Target: a substitution energy of 3.093 eV, within 0.300 eV. Candidates: 12 lead-doped crystals. Each is calculated in turn with PBEsol in VASP. Known values of the distance to the site's neighbours, from earlier calculations:

| candidate | crystal structure | defect | mean distance to neighbours (Å) |
|---|---|---|---|
| La2Al6AgAu | P4mm | Pb-doped, cell of 30 atoms | 2.83 |
| Al5Mo | P6_322 | Pb-doped, cell of 36 atoms | 2.88 |
| ScAlBi2O6 | R-3 | Pb-doped, cell of 40 atoms | 2.47 |
| InAg3 | Cu3Au type | Pb-doped, cell of 32 atoms | 2.99 |
| YNbO4 | P2/c | Pb-doped, cell of 24 atoms | 2.42 |
| GaCuSn2O6 | R3 | Pb-doped, cell of 40 atoms | 2.40 |
| Al3In3AsP5 | P3m1 | Pb-doped, cell of 48 atoms | 2.69 |
| Li5In4 | P-3m1 | Pb-doped, cell of 36 atoms | 3.15 |
| Fe3Sn | Fm-3m | Pb-doped, cell of 32 atoms | 2.60 |
| YScGaN3 | P3m1 | Pb-doped, cell of 24 atoms | 2.30 |
| Sc3InN4 | I4/mmm | Pb-doped, cell of 32 atoms | 2.35 |
| LiAlO2 | R-3m | Pb-doped, −0.75% biaxial strain in the (0001) plane, cell of 28 atoms | 2.20 |

In earlier results for lead-doped crystals, distance to the site's neighbours and substitution energy mostly move in opposite directions. A candidate with a larger distance to the site's neighbours is therefore expected to have a lower substitution energy. The search starts with Pb-doped InAg3, which gives 0.716 eV. That is too low, so the next candidate has a smaller distance to the site's neighbours: Pb-doped Al3In3AsP5, at 2.69 Å. It gives 1.403 eV. The result falls short of the target, so a crystal with a smaller distance to the site's neighbours follows. Pb-doped ScAlBi2O6, with 2.47 Å, gives 1.201 eV. Contrary to the guide, Pb-doped ScAlBi2O6 moves the result away from the target. Other factors besides the distance to the site's neighbours matter here. The search continues. Since the value is too low, Pb-doped YScGaN3 is tried next for its smaller distance to the site's neighbours of 2.30 Å. It gives 3.129 eV. A match. Search finished after four runs.